Adjustment of the biaxial strain in the (11-20) plane to reach a chosen volume per atom for GaAlN2 (P3m1)

The aim here is to find the biaxial strain in the (11-20) plane at which GaAlN2 (P3m1) has a volume per atom of 10.971 Å³, within 0.020 Å³, using PBE calculations in VASP. No intermediate settings are available, as runs are limited to -1.5, -0.75, 0, +0.75 and +1.5 %.

The first run, at 0 %, gives 11.200 Å³.

Because stretching a crystal usually gives it more volume and the current value is too high, the workflow selects −1.5 % as the next setting. It returns 10.971 Å³. With this value inside the tolerance, the workflow finishes.